### Finding the pressure that gives LiHgB2C2 (P-3m1) a target lattice parameter c

We run CP2K 2026.2 with PBE+D4 at several values of the pressure until the lattice parameter c of LiHgB2C2 (P-3m1) lies within 0.030 Å of 8.875 Å. We restrict the calculations to the settings 0, 2, 4, 6 and 8 GPa, since the setup admits no others.

The first run, at 0 GPa, gives 9.455 Å.
The current value is too high. Since pressure usually shortens the lattice parameters, the search moves to 4 GPa, which gives 9.110 Å.
A linear estimate from the last two runs places the target near 6.7 GPa. We run at 6 GPa, the closest setting available, and obtain 8.977 Å.
A straight line through the two latest runs points to about 7.5 GPa. The closest available setting, 8 GPa, returns 8.855 Å.
This lies within the tolerance, and the search ends after four runs.